**Pressure needed for a target volume per atom of MoB2 (P6_3/mmc)**

The question is at which pressure the volume per atom of MoB2 (P6_3/mmc) comes to 8.60 Å³, within 0.02 Å³. The runs use PBEsol in GPAW. Runs are possible only at 0, 4, 8 and 16 GPa.

The search starts at 0 GPa. The result is 9.01 Å³. Result so far: too high. From physics, pressure lowers the volume per atom. The search therefore continues with 4 GPa, which gives 8.89 Å³. Drawing a straight line through the last two results points to about 13.7 GPa. The next run is at 16 GPa, the nearest possible. It gives 8.59 Å³. The setting 16 GPa gives 8.59 Å³, which meets the target. The search used three runs.